The question is which of 9 crystals of space group I4/mmm reaches a density of 8.2 g/cm³ within 0.4 g/cm³. Calculations with PBE in SIESTA address one candidate at a time. The mean atomic mass of each candidate is already known:

```json
[
  {"candidate": "Ca2PdCl2O2", "mean atomic mass (u)": 41.35},
  {"candidate": "Nb2S5", "mean atomic mass (u)": 49.44},
  {"candidate": "Nb2O5", "mean atomic mass (u)": 37.97},
  {"candidate": "NbW6", "mean atomic mass (u)": 170.85},
  {"candidate": "V4Au5", "mean atomic mass (u)": 132.07},
  {"candidate": "CsLaBi", "mean atomic mass (u)": 160.27},
  {"candidate": "La2MgO4", "mean atomic mass (u)": 52.30},
  {"candidate": "Sn", "mean atomic mass (u)": 118.71},
  {"candidate": "Nb2Se5", "mean atomic mass (u)": 82.95}
]
```

Guide for the choice: in earlier results on crystals of space group I4/mmm, those with a higher mean atomic mass mostly had a higher density.

1. Nb2Se5 is calculated first: 3.4 g/cm³.
2. Below target. Sn, whose mean atomic mass is higher at 118.71 u, gives 6.9 g/cm³.
3. The last two results, joined by a straight line, place the target near a mean atomic mass of 131.99 u. V4Au5, with 132.07 u, is closest of those left. Result: 13.6 g/cm³.

Outcome: no match. Expected mean atomic mass: 118.71 u to 132.07 u, based on results to date and the rule guiding the search. Untried candidates in this interval: none. Closest: Sn, at 6.9 g/cm³. Total: three runs.